Which pressure gives GaCuSeS (Cc) a mean nearest-neighbour distance of 2.2649 Å, within 0.0040 Å? Runs with PET-OMat-S in UPET settle it. Calculations are limited to the settings 0, 2, 4 and 8 GPa.

The run at 2 GPa comes first and returns 2.3175 Å. The value so far is too high. Since pressure usually brings the atoms closer together, the next setting is 8 GPa, which gives 2.2637 Å. The result is close enough to 2.2649 Å, and the search ends here. For exactly 2.2649 Å, interpolation between the runs suggests about 7.87 GPa.